### Crystals of space group Fmmm: screening by density of states near the Fermi level

Which of these 12 crystals of space group Fmmm reaches a density of states near the Fermi level of 0.57 states/eV per atom within 0.02 states/eV per atom? Running them in turn with PBE in VASP. Structures were relaxed beforehand with a different method, PBEsol. Candidates and their mean atomic mass, known in advance:

<table>
<tr><th>candidate</th><th>mean atomic mass (u)</th></tr>
<tr><td>CoNiB</td><td>42.81</td></tr>
<tr><td>MnGa2Hg2</td><td>119.11</td></tr>
<tr><td>Ta2W3</td><td>182.68</td></tr>
<tr><td>CoPdB</td><td>58.72</td></tr>
<tr><td>MnHg2Ge2</td><td>120.28</td></tr>
<tr><td>AlW2</td><td>131.55</td></tr>
<tr><td>MnHg2Pb2</td><td>174.10</td></tr>
<tr><td>NbMnB</td><td>52.88</td></tr>
<tr><td>ReMo2</td><td>126.04</td></tr>
<tr><td>CoPtB</td><td>88.27</td></tr>
<tr><td>W6Mo</td><td>171.28</td></tr>
<tr><td>VMnB</td><td>38.90</td></tr>
</table>

For crystals of space group Fmmm, a higher mean atomic mass mostly goes with a lower density of states near the Fermi level. That is from earlier results. We use it to pick the next candidate.

Run 1 is NbMnB. Its density of states near the Fermi level comes out at 0.76 states/eV per atom. The value is too high. With a higher mean atomic mass of 88.27 u, CoPtB is next and gives 0.98 states/eV per atom. Result for CoPtB went the wrong way. Mean atomic mass alone does not decide it. Continuing. Over target, so higher mean atomic mass next. Candidate Ta2W3, mean atomic mass 182.68 u. Result: 0.56 states/eV per atom. The crystal we looked for is found. The search ends.